**Search for a target minimum direct gap among crystals that contain silicon**

Calculations with G0W0@HSE06 in VASP are used to find, among 13 crystals that contain silicon, one whose minimum direct gap equals 4.045 eV within 0.200 eV. One candidate is calculated at a time. The crystal structures were relaxed beforehand with r2SCAN. The mean atomic mass, known for all candidates, is given in the table below.

| candidate | structure | mean atomic mass (u) |
|---|---|---|
| SiTe2 | I-42d | 94.43 |
| SiGe | P-3m1 | 50.36 |
| MoSi2 | P6_222 | 50.71 |
| SiGe | P-6m2 | 50.36 |
| SiGe | zinc blende | 50.36 |
| WSi2 | P6_222 | 80.00 |
| SiSe2 | I-42d | 62.01 |
| Zr2SiGeO8 | I-4m2 | 34.26 |
| SiS2 | I-42d | 30.74 |
| ZnGa2SiN4 | I-42m | 36.12 |
| Si2PN3 | P2_1 | 21.53 |
| SiC | P4_2/mnm | 20.05 |
| SiSn | P6_3mc | 73.40 |

In earlier results for crystals that contain silicon, the minimum direct gap was mostly smaller when the mean atomic mass was higher. This tendency is used to select among the candidates.

MoSi2 is taken first. Its minimum direct gap comes out as 0.890 eV.

Too low, so the search moves to a lower mean atomic mass. SiC, with 20.05 u, gives 4.141 eV.

This crystal is the one that was sought, and the search ends here.